Which of the crystals that contain hafnium reaches a target formation energy

Which of 9 crystals that contain hafnium has a formation energy of -1.70 eV/atom, within 0.09 eV/atom? We calculate the formation energy candidate by candidate with LDA in VASP. For each candidate, the mean nearest-neighbour distance is known from earlier calculations. The table lists these values.

| candidate | mean nearest-neighbour distance (Å) |
|---|---|
| HfTiC2 (P-6m2) | 2.161 |
| HfReSe2S2 (P-6m2) | 2.508 |
| HfGeO4 (I4_1/amd) | 1.815 |
| BaCaHf2O6 (Fm-3m) | 2.209 |
| Hf2TaWO8 (Cmmm) | 2.019 |
| HfTaCN (P3m1) | 2.240 |
| HfTiPb2O6 (Pmm2) | 2.029 |
| HfTiTaN3 (P3m1) | 2.155 |
| HfNbMo2N4 (P3m1) | 2.147 |

For crystals that contain hafnium, earlier results link a larger mean nearest-neighbour distance with a higher formation energy in most cases. The next choice relies on this.

The search opens with HfTaCN. Its formation energy is -0.96 eV/atom. Since the result is too high, we go to a smaller mean nearest-neighbour distance: HfNbMo2N4, at 2.147 Å, gives -1.16 eV/atom. A straight line through the two latest results points to a mean nearest-neighbour distance near 1.896 Å. Of the candidates left, HfGeO4 (1.815 Å) fits best. It gives -2.97 eV/atom. The last two results define a line that meets the target at a mean nearest-neighbour distance of roughly 2.048 Å. We choose HfTiPb2O6, with 2.029 Å, and get -2.80 eV/atom. After four runs, we stop the search. Judging from the results and the rule that guides the search, the wanted crystal has a mean nearest-neighbour distance between 2.029 Å and 2.147 Å. No remaining candidate has a mean nearest-neighbour distance in this interval. Of the computed crystals, HfNbMo2N4 comes closest, with -1.16 eV/atom.